The search covers 10 films with (11-20) faces, looking for one with a net spin moment per atom of 0.859 μB, within 0.040 μB. Each candidate is calculated separately with PBEsol in VASP 6.6.1. Before these calculations, the crystal structures were relaxed with PBE.

The table shows the density of states near the Fermi level for every candidate, taken from earlier calculations.

| candidate | crystal structure | film | DOS within 0.2 eV of the Fermi level (states/eV per atom) |
|---|---|---|---|
| Ni2Au5Pd3(11-20) | – | 7 Å, Ni at the surface | 0.935 |
| CoNiRu(11-20) | P3m1 | 3.9 Å | 1.687 |
| CdNiSe2(11-20) | R3m | 6.1 Å | 0.813 |
| CoRh(11-20) | R-3m | 7.9 Å | 1.504 |
| TiInAs2(11-20) | P3m1 | 8.4 Å | 0.652 |
| CoAg(11-20) | R-3m | 9.5 Å | 1.191 |
| FeSb(11-20) | NiAs type | 8.0 Å | 1.363 |
| CrNiTe2(11-20) | P-3m1 | 8.0 Å | 0.767 |
| CrNiTeSe(11-20) | – | 8 Å, Se at the surface | 0.739 |
| Al3Ni2Pt2Ru3(11-20) | – | 8 Å, Ru at the surface | 0.801 |

Among films with (11-20) faces, a higher density of states near the Fermi level has mostly gone with a larger net spin moment per atom in earlier results, and the search uses this to pick candidates. First up is CrNiTe2(11-20), which gives 0.683 μB. The value is below the target, so the next choice is CdNiSe2(11-20), with a higher density of states near the Fermi level of 0.813 states/eV per atom, and it gives 0.148 μB. With CdNiSe2(11-20), the result drifts away from the target instead of toward it, so factors besides density of states near the Fermi level play a part. The search moves on. Since the result is too low, the search turns to FeSb(11-20), whose density of states near the Fermi level is higher at 1.363 states/eV per atom. Its result is 0.956 μB. A linear estimate from the last two results points to a density of states near the Fermi level near 1.297 states/eV per atom. The closest remaining candidate is CoAg(11-20), with 1.191 states/eV per atom, and its result is 0.889 μB. That matches the target of 0.859 μB within the tolerance, so the search ends with this crystal.